We want the strain along [0001] under uniaxial stress at which NiCu4 (R-3m) has a density of 9.382 g/cm³. A deviation of up to 0.010 g/cm³ is acceptable. The calculations use PBEsol in Quantum ESPRESSO 7.5. The allowed settings are -2.4, -1.2, 0, +1.2 and +2.4 %, and no others.

A first calculation at -2.4 % yields 9.517 g/cm³. Physics helps here: stretching a crystal usually lowers its density. The current value is too high. So we move to 0 %. Its result is 9.408 g/cm³. The value moved toward the target without reaching it. So we go further, to +2.4 %. The result is 9.282 g/cm³. The results at 0 % and +2.4 % bracket the target. The next run is at +1.2 %, between the two. This gives 9.358 g/cm³. Look at the neighbouring settings 0 % and +1.2 %. Their results bracket 9.382 g/cm³. Both miss the tolerance. The best available choice is +1.2 %, at 9.358 g/cm³. Interpolating linearly gives an estimate of about +0.6 %.